Band gap of In2SeS (P-3m1) as a function of biaxial strain in the (0001) plane

The aim is to find the biaxial strain in the (0001) plane at which In2SeS (P-3m1) has a band gap of 1.33 eV to within 0.04 eV. Each run is a PBE+D3(BJ) calculation in GPAW 26.7.0. Calculations are available only at -4.5, -3, -1.5 and 0 %.

At 0 %, the first calculation yields 0.58 eV. Since the first run, at the extreme setting, came out too low, the search can only move in one direction. −3 % comes next and gives 1.09 eV. A straight line through the two latest results crosses the target at roughly −4.4 %. With −4.5 % as the nearest available setting, the run gives 1.31 eV. This is within the tolerance, so the search ends after three runs.